Which crystal should we pick? The candidates are 11 crystals that contain aluminium. The goal is an effective electron mass of 0.615 mₑ, within 0.020 mₑ. We compute the effective electron mass of each candidate separately, with PBE+D4 in CP2K 2026.2. The table below lists the minimum direct gap for each candidate. These values come from earlier calculations.

```
candidate,minimum direct gap (eV)
Al3SbAs2 (Cm),0.775
Al2SiO5 (Pnma),5.313
AlGa2Sb2P (I-4m2),0.554
AlPO4 (P6_3mc),5.598
AlGa2As2P (Imm2),1.111
Al6Sb3AsP2 (Pmm2),0.875
AlGa2SbAs2 (I-4m2),0.317
AlGaAg2O4 (Pc),0.709
AlGa2InP4 (P-4m2),1.463
Al4As2PN (I-4),1.014
K4LiAlF8 (C2/m),5.825
```

Among crystals that contain aluminium, a larger minimum direct gap mostly goes with a larger effective electron mass. This guides our choice.

1. First up: Al4As2PN. We get an effective electron mass of 0.224 mₑ.
2. With the result below the target, the search moved to Al2SiO5, whose minimum direct gap is larger at 5.313 eV, and obtained 0.432 mₑ.
3. To bring the value up, the next candidate has a larger minimum direct gap: K4LiAlF8 (5.825 eV). The result is 0.612 mₑ.

That is our crystal. In total we made three runs.